Which of 12 crystals that contain tin has a minimum direct gap of 0.500 eV, within 0.060 eV? We calculate the minimum direct gap one candidate at a time with rev-vdW-DF2 in Quantum ESPRESSO 7.5.

The table below lists the formation energy for each candidate, taken from earlier calculations.

```
candidate    structure  formation energy (eV/atom)
CdSnP2S6           R-3                       -0.45
PtSnSe2S2           Pm                       -0.43
ZrSn3S8           C2/m                       -0.77
SnPbI4            P2/m                       -0.87
SnPb2Te2Se        P3m1                       -0.42
Sn2SbS2Br3      Cmc2_1                       -0.71
CdSnI4            C2/m                       -0.83
ZrSn2Se3S3          Cm                       -0.75
CdSnF4            R-3m                       -2.29
Sn2Pb2Te3Se         Pm                       -0.35
Sn2PF           Pmn2_1                       -0.83
GeSnC2           P-6m2                        1.20
```

In earlier results for crystals that contain tin, the ones whose formation energy is higher mostly have a minimum direct gap that is smaller, so the formation energy is a useful guide here. Our first calculation is for CdSnP2S6 and gives 1.396 eV. The value lies above the target, and Sn2Pb2Te3Se, whose formation energy of -0.35 eV/atom is higher, is tried next. The result is 0.509 eV. That meets the target: Sn2Pb2Te3Se gives 0.509 eV, close enough to 0.500 eV. This took two runs.